We search for the strain along [001] under uniaxial stress that sets the maximum zone-centre phonon frequency without LO shift of SiC (zinc blende) to 797.7 cm⁻¹ within 0.7 cm⁻¹. Each run uses PBEsol in GPAW. Calculations are available only at -3, -2, -1 and 0 %.

At 0 %, the first calculation yields 787.8 cm⁻¹. At the edge of the available range, the first setting gives a value below the target. The search is thus restricted to one side. Setting -1 % is tried next and yields 792.9 cm⁻¹. We draw a straight line through the last two results. It reaches the target at about -1.9 %. At -2 %, the nearest option, we obtain 797.4 cm⁻¹. This is within the tolerance, so no further run is needed.